The task is to find which of 10 crystals of space group Fm-3m comes to a longitudinal speed of sound of 9.112 km/s, allowing 0.050 km/s. The candidates are calculated with rigid-ion Morse in LAMMPS, one at a time. From previous calculations, the mean nearest-neighbour distance is known for all of the candidates. These values are collected in the table.

```
candidate,mean nearest-neighbour distance (Å)
Ba2TiSnO6,2.1746
Sr2SiGeO6,2.0331
Ca2SiGeO6,1.9850
Ca2TiSnO6,2.1034
SrCaTi2O6,2.1043
Ca6GeO8,2.1509
BaSrZr2O6,2.2620
Sr2ZrSnO6,2.2130
BaCaTi2O6,2.1288
Sr2TiSnO6,2.1378
```

For crystals of space group Fm-3m, previous calculations suggest that a larger mean nearest-neighbour distance usually goes together with a smaller value of the longitudinal speed of sound. The search made use of this trend.

For the first candidate, BaSrZr2O6, the calculated longitudinal speed of sound is 7.448 km/s. Since the result is below the target, a crystal with a smaller mean nearest-neighbour distance is chosen next. This is Ca2TiSnO6, whose mean nearest-neighbour distance is 2.1034 Å, and it gives 7.941 km/s. The result lies below the target, so Ca2SiGeO6 is tried next, as its mean nearest-neighbour distance is smaller (1.9850 Å). It gives 9.099 km/s. This result is close enough to the target of 9.112 km/s, so the search ends with this crystal after three runs.